## Target density of YSc2AlN4 (R3m) reached through the share of Sc replaced by In

The aim is a density of 6.0 g/cm³ for YSc2AlN4 (R3m), within 0.1 g/cm³. The share of Sc replaced by In required is searched for with PBEsol in VASP 6.6.1. Calculations are available for 0, 25, 50, 75 and 100 % only.

A first run at 100 % gives 7.0 g/cm³. Since the value at the extreme setting was already too high, the search is limited to the settings on one side. 50 % is tried next and gives 5.9 g/cm³. At 50 %, a value of 5.9 g/cm³ is found, which meets the target. The search required two runs.